Mean nearest-neighbour distance across crystals that contain gold: a screening study

The question is which of 13 crystals that contain gold has a mean nearest-neighbour distance of 3.045 Å, within 0.030 Å. The mean nearest-neighbour distance is calculated for one candidate at a time with MACE-MPA-0 in MACE 0.3.16.

Already known for all candidates, the mean atomic mass is listed below.

```
candidate,structure,mean atomic mass (u)
CdAuPb8,C222,197
Ni2AuSn,Pm-3m,108
LuAu,CsCl type,186
Cs3Zr3CuAu2N6,C222,81
Y2ScAu3O6,C2/m,76
Ga2AgAu,Heusler,111
NiAuPb4,I422,181
CoAuSiGe,Pmn2_1,89
Cs2InAuBr6,Pmn2_1,106
Ag2Au3Pd4Sn3,P-3m1,132
CaAuAs,P6_3/mmc,104
MgAu2SiSe3S,Cm,89
Ca3Au,Pnma,79
```

In earlier results for crystals that contain gold, the mean nearest-neighbour distance is mostly larger where the mean atomic mass is higher. This is used to choose the next candidate.

First in line is Cs3Zr3CuAu2N6, whose mean nearest-neighbour distance is 2.350 Å. With the result too low, NiAuPb4 is chosen for its higher mean atomic mass of 181 u. It yields 2.980 Å. Drawing a straight line through the two latest results gives a mean atomic mass of about 191 u. Among the remaining crystals, LuAu (186 u) is nearest, with a result of 3.058 Å. After three runs, LuAu reaches 3.058 Å and so meets the target of 3.045 Å.